Runs with r2SCAN+D3(BJ) in VASP 6.6.1 are to find the pressure at which the lattice parameter c of NbCl3O (P4_2/mnm) is 3.7805 Å, within 0.0020 Å. The settings are limited to 0, 1.5, 3 and 4.5 GPa.

Start at 4.5 GPa, giving 3.7602 Å.
Value too low. Because pressure usually shortens the lattice parameters, the search moves to 1.5 GPa. Result: 3.7796 Å.
That meets the target of 3.7805 Å within tolerance after two runs. Search complete.